### Progress report: strain along [100] under uniaxial stress and the volume per atom of SrMn2BiO6 (I4mm)

This part concerns SrMn2BiO6 (I4mm). Using PBEsol calculations in the unnamed code, I search for the strain along [100] under uniaxial stress at which its volume per atom is 11.267 Å³, give or take 0.009 Å³. I can only run calculations at the following settings: -3.6, -2.4, -1.2 and 0 %.

I started at 0 %, which gives 11.385 Å³. The value so far was too high. Since stretching a crystal usually gives it more volume, I moved to −1.2 %, on the side this points to, and obtained 11.324 Å³. From a straight line through the two most recent points, the target should be near −2.3 %. Running at −2.4 %, the closest available setting, gives 11.265 Å³. This is within the tolerance, so I stopped the search after three runs.